At which biaxial strain in its plane does the minimum direct gap of LiBr (single layer) reach 5.343 eV, within 0.010 eV? We answer this with PBEsol calculations in Quantum ESPRESSO. Only the settings 0, +0.8, +1.6 and +3.2 % are available for runs.

Starting at 0 % gives 5.445 eV.

The first result, taken at an end of the range, was too high. This leaves only one direction open. Running with +1.6 % gives 5.343 eV. This falls within the tolerance. The search is complete after two runs.